Finding the pressure that gives CdSnO2 (P2_1/m) the wanted lattice parameter a

Task: find the pressure at which the lattice parameter a of CdSnO2 (P2_1/m) reaches 4.87 Å, within 0.01 Å. Calculations use PET-MAD-S 1.6+D3(BJ) in UPET. The run grid is fixed at 0, 3, 6 and 9 GPa. Points between these settings cannot be run.

We begin at 0 GPa and get 5.04 Å. The last result was too high. The next step follows because pressure usually shortens the lattice parameters. It is 3 GPa, which gives 4.96 Å. A straight line through the last two runs reaches the target at about 6.4 GPa. The nearest available setting is 6 GPa. It gives 4.91 Å. A linear estimate puts the target near 8.4 GPa. The run at 9 GPa, the nearest available, gives 4.87 Å. This is within the tolerance. The search ends after four runs.